Which of 13 films that contain oxygen has an ionisation energy of 7.624 eV, within 0.200 eV? To answer this, candidates are calculated one after another with HSE03 in the unnamed code. The calculations used crystal structures that had been relaxed beforehand with PBE. Earlier calculations give the following values of band gap for the candidates.

| candidate | crystal structure | film | band gap (eV) |
|---|---|---|---|
| TiNiO3(0001) | R-3 | 9.2 Å | 3.4 |
| V2Tl4O7(10-10) | P-3m1 | 15.8 Å | 3.4 |
| ScTaO4(010) | C2/c | 16.2 Å | 4.9 |
| Ba2MnO3(001) | C2/c | 19.0 Å | 1.7 |
| NaNbO3(10-11) | R-3 | 17.9 Å | 5.1 |
| TiWO5(100) | Pmn2_1 | 5.7 Å | 2.9 |
| ZnAlInO4(11-20) | R3m | 8.2 Å | 2.9 |
| MgZn3O4(11-20) | R-3m | 6.1 Å | 1.7 |
| SrTiO3(100) | I4/mcm | 8.3 Å | 3.6 |
| CaZn2CdO4(110) | – | 9 Å, Ca at the surface | 1.4 |
| Sr2ZrSnO6(100) | P4/mbm | 5.8 Å | 3.9 |
| SrZn2CdO4(110) | – | 9 Å, Sr at the surface | 0.9 |
| CO2(101) | P4_12_12 | 9.9 Å | 6.4 |

The choice was guided by earlier results for films that contain oxygen, among which those with a larger band gap mostly also have a higher ionisation energy.

Starting with CO2(101), the calculated ionisation energy is 10.611 eV. The result is above the target, so we choose a crystal with a smaller band gap, namely Sr2ZrSnO6(100) (3.9 eV). It gives 6.300 eV. A straight line through the last two results puts the target at a band gap of about 4.7 eV. Of the remaining candidates, ScTaO4(010) comes nearest (4.9 eV), and it gives 7.512 eV. This crystal is therefore the one the search was looking for.